## Finding the strain along [010] under uniaxial stress that gives Ti8CN3 (P2/m) a target volume per atom

The volume per atom of Ti8CN3 (P2/m) should come to 12.49 Å³, within 0.01 Å³. I search over the strain along [010] under uniaxial stress, with PET-MAD-S 1.6 in UPET. I have no settings other than 0, +1.5, +3 and +4.5 % to work with.

At +3 % the result is 12.68 Å³. I need to correct a value that is too high. Given that stretching a crystal usually gives it more volume, the setting to try is +1.5 %. It yields 12.59 Å³. From a straight line through the last two runs: about -0.2 %. Next run at 0 %, the closest I can use. Result: 12.49 Å³. That meets the target of 12.49 Å³, and I end the search.